Finding a target Debye temperature among crystals that contain cadmium

Goal: a Debye temperature of 265.52 K, within 5.00 K. Candidates: 15 crystals that contain cadmium. Method: Stillinger-Weber in LAMMPS 22 Jul 2025, one candidate per run. The table lists the volume per atom for each candidate. These values come from earlier calculations.

| candidate | volume per atom (Å³) |
|---|---|
| Cd2HgTe2Se (P3m1) | 31.695 |
| Zn2Cd2Te2SeS (Pmm2) | 27.193 |
| Zn3CdTe2SeS (P3m1) | 25.894 |
| Zn3CdTeSe2S (Cm) | 24.665 |
| Zn7CdTe4Se2S2 (Pm) | 25.420 |
| Zn2Cd4Se3S3 (P3m1) | 24.518 |
| ZnCd7Te8 (P3m1) | 33.187 |
| Zn3CdTe2Se2 (P3m1) | 26.670 |
| Zn2Cd3HgTe6 (Cm) | 31.957 |
| Zn4CdSeS4 (Cm) | 21.459 |
| Cd6Se5S (P31m) | 27.190 |
| Cd2TeS (I-42d) | 29.074 |
| ZnCd4Hg3Te8 (C2) | 33.126 |
| ZnCdHgTe3 (Cc) | 31.904 |
| ZnCdTe2 (Cm) | 31.045 |

Among crystals that contain cadmium, earlier results link volume per atom and Debye temperature: those with a larger volume per atom mostly have a lower Debye temperature. This helps us pick.

The first candidate is Zn2Cd2Te2SeS. Its Debye temperature comes out at 247.15 K. This is too low. So the next crystal should have a smaller volume per atom. We take Zn7CdTe4Se2S2, with volume per atom 25.420 Å³. It gives 278.71 K. From a straight line through the two most recent points, a volume per atom of about 26.161 Å³ is expected to meet the target. Among those left, Zn3CdTe2SeS (25.894 Å³) is nearest, and its result is 268.18 K. The result is within the tolerance of the target. We have found the crystal.